Which of 15 crystals that contain sulfur has a minimum direct gap of 5.427 eV, within 0.100 eV, is determined by calculating the minimum direct gap of one candidate at a time with SCAN in VASP. Geometries were taken from a prior relaxation with PBE. The candidates and their known mean atomic mass are listed below.

| candidate | structure | mean atomic mass (u) |
|---|---|---|
| Zn2SeS | Pmn2_1 | 60.4 |
| Ti4SN4O | Cm | 29.6 |
| InAgS2 | R-3m | 71.7 |
| Si4SN4O | Cm | 21.6 |
| PbS | rock salt | 119.6 |
| Cd5Te4S | R3m | 110.5 |
| AgBS2 | R3m | 45.7 |
| Cd2SeS | P3m1 | 84.0 |
| In8Te6SeS | Cmm2 | 112.2 |
| BeCd2Se2S | Imm2 | 70.6 |
| BiSbS3 | Pmc2_1 | 85.4 |
| Hf2S3O | P2_1 | 78.2 |
| Ba2Hf2SO5 | Pmmm | 74.4 |
| Pb4SeS3 | R-3m | 125.5 |
| MgPb2SeS2 | Immm | 97.0 |

Among crystals that contain sulfur, a higher mean atomic mass has in earlier results mostly gone with a smaller minimum direct gap, and the choice is made accordingly.

The search begins with BeCd2Se2S, which gives 1.492 eV. Since the value falls short of the target, the search moves to a lower mean atomic mass and takes Si4SN4O (21.6 u). Its result is 5.398 eV. The result agrees with the target of 5.427 eV within the tolerance, and this crystal is therefore the one that was sought.